The search covers 10 crystals that contain silicon and looks for a volume per atom of 12.99 Å³ within 0.20 Å³. Each candidate is calculated in turn with PBEsol in VASP 6.6.1.

Known mean atomic mass for all candidates:

\begin{tabular}{lr}
\hline
candidate & mean atomic mass (u) \\
\hline
ZrHf7Si8 (Cmmm) & 97.83 \\
ZrHfSi2Ge2 (C2) & 78.52 \\
MgNi2Si (P6\_3/mmc) & 42.44 \\
Mg4HfSi2SnN8 (P1) & 35.17 \\
ZrZn2SiO6 (R3) & 34.61 \\
Si5SnPbC5 (Pm) & 43.87 \\
Ir2SiGe (P2\_1/m) & 121.29 \\
Be2SiSnSb4 (I-4) & 81.48 \\
TcSi (P2\_13) & 62.54 \\
Si3Pb3N8 (P-6) & 58.42 \\
\hline
\end{tabular}

Earlier results for crystals that contain silicon indicate that those with a higher mean atomic mass mostly have a larger volume per atom, and the search uses this.

1. Starting with TcSi, the result is 13.21 Å³.
2. Too high. A candidate with a lower mean atomic mass is next, Si3Pb3N8 (58.42 u), which gives 13.72 Å³.
3. The step to Si3Pb3N8 led away from the target, which shows that mean atomic mass is only a rough guide. The search proceeds. Since the value is too high, the next candidate is MgNi2Si, whose mean atomic mass is lower (42.44 u). Result: 13.08 Å³.

The search stops here, since this crystal matches 12.99 Å³.